**Screening crystals that contain gallium by bulk modulus**

Our task is to find, among 12 crystals that contain gallium, a crystal with a bulk modulus of 195 GPa, within 6 GPa. Each candidate gets its own r2SCAN+rVV10 calculation in the unnamed code.

Earlier calculations already give the volume per atom of each candidate, so we list them here.

| candidate | volume per atom (Å³) |
|---|---|
| GaInP2 (P3m1) | 22.74 |
| GaCuSe2 (P-4m2) | 21.50 |
| Ga2CCl2 (P-3m1) | 15.84 |
| GaIn3Se3S (Pm) | 27.32 |
| YGaInN3 (P3m1) | 12.11 |
| GaAlSb2 (P-4m2) | 28.83 |
| Ga2Te2S (Cc) | 28.69 |
| GaInSe2 (P6_3mc) | 26.97 |
| Ga2SeS (P-3m1) | 23.06 |
| Ga2CuS4 (P-3m1) | 19.55 |
| GaInAs2 (Amm2) | 25.19 |
| GaAlN2 (P3m1) | 10.84 |

For crystals that contain gallium, earlier results tell us something useful: when the volume per atom is larger, the bulk modulus is mostly lower. So we let the volume per atom steer the search.

The first candidate is Ga2CuS4, which gives 45 GPa. That is too low, so we pick a crystal with a smaller volume per atom: GaAlN2, at 10.84 Å³, which gives 207 GPa. If we draw a straight line through the last two points, the target sits near a volume per atom of 11.49 Å³. The closest remaining candidate is YGaInN3, at 12.11 Å³, and it gives 191 GPa. This crystal fits 195 GPa, and the search ends here after three runs.